The question was which of these 12 crystals of four elements has a formation energy of -3.1325 eV/atom, give or take 0.1000 eV/atom. I ran the candidates one by one with PBEsol in GPAW.

Each candidate's mean atomic mass was already available:

| candidate | structure | mean atomic mass (u) |
|---|---|---|
| Hf3Al2MoN2 | P3m1 | 89 |
| W2MoSi3Ge3 | Cm | 85 |
| KYTi2O6 | P4/mmm | 32 |
| Al2GaInSb4 | P3m1 | 91 |
| CuPd5As2P2 | Fmm2 | 81 |
| Mg3ZnGe4Te12 | Pm | 98 |
| Al2In4Sb3As3 | Pmm2 | 92 |
| Mg2ZrTiO6 | R3 | 28 |
| SiAsPO7 | P2_1 | 25 |
| GaIn2Sb2As | C2/m | 103 |
| BaSrSb2O6 | Cm | 56 |
| Sr3Zr3In2N2 | P-4m2 | 79 |

I chose by mean atomic mass. In earlier results for crystals of four elements, crystals with a higher mean atomic mass mostly have a higher formation energy.

1. The first run was for Mg3ZnGe4Te12. It gave a formation energy of -0.2054 eV/atom.
2. That is too high, so I picked a crystal with a lower mean atomic mass: Mg2ZrTiO6, at 28 u. It gave -3.0653 eV/atom.

This one fits, so I stopped here.